The aim was to find the pressure at which the volume per atom of YH2F (P4/mmm) reached 19.08 Å³, within 0.10 Å³. This was determined by calculations with PET-MAD-S 1.6 in UPET 0.3.1. Runs were possible only at the following settings: 0, 1.5, 3 and 6 GPa.

The initial setting was 0 GPa, for which 19.63 Å³ was obtained.

The current value was too high, and because pressure lowers the volume per atom, the search turned to the side this implied. At 1.5 GPa the result was 19.03 Å³.

As this was within the tolerance, the search stopped at that point.

From interpolation between the results, the value of 19.08 Å³ itself would be obtained at roughly 1.38 GPa.